### Identifying a crystal with a given volume per atom among crystals that contain oxygen

The task is to find, among 15 crystals that contain oxygen, a crystal whose volume per atom is 16.491 Å³, within 0.400 Å³. Each candidate is calculated in turn with PBEsol as implemented in VASP.

As a guide, the known values of the mean atomic mass are listed below for each candidate.

```
candidate   structure  mean atomic mass (u)
TaVAl2O8           P2                    34
HfSiCO6            P1                    35
KCd2BO3F2         R32                    40
Ca2AuBrO2        R-3m                    65
BaSn2PbO6      P4/mmm                    68
Sr2TaAlO6        I4/m                    48
LiNO3            R-3c                    14
BaCaGa4O8        Imm2                    42
Sc2O3            Pbcn                    28
Ti3VO8           Cmmm                    27
CrWMo2O12          P1                    39
EuHfCl2O2        P4mm                    72
AlBiO3            R3c                    57
BaAlGaO3F2      P-62c                    40
Li2CO3           C2/m                    12
```

Among crystals that contain oxygen, a higher mean atomic mass has mostly gone together with a larger volume per atom in earlier results, and the choice of candidates is guided by this.

The search begins with HfSiCO6. Its volume per atom is 11.844 Å³. Since the result is too low, the next candidate should have a higher mean atomic mass. We choose AlBiO3, with 57 u, and obtain 10.997 Å³. Against the expected trend, AlBiO3 moves the result away from the target, which shows that the mean atomic mass is not all that counts. We continue the search. With the result below the target, we continue with EuHfCl2O2, whose mean atomic mass is higher at 72 u. It gives 16.675 Å³. With this result, the crystal sought has been found, after three runs in total.